For CaAgGe (P-62m), the biaxial strain in the (0001) plane is sought that yields a volume per atom of 21.065 Å³, with a tolerance of 0.020 Å³. Answers are obtained from vdW-DF-C09 calculations carried out with SIESTA. Calculations could be carried out only at 0, +0.5, +1 and +1.5 %.

We begin at 0 %, which gives 20.857 Å³. The value obtained so far is too low. Since stretching a crystal usually gives it more volume, the next run used +0.5 %, which gave 20.958 Å³.

The straight line through the preceding two runs meets the target at roughly +1.03 %. At the nearest available setting, +1 %, the result is 21.061 Å³. This value lies within the tolerance, and the search therefore ends after three runs.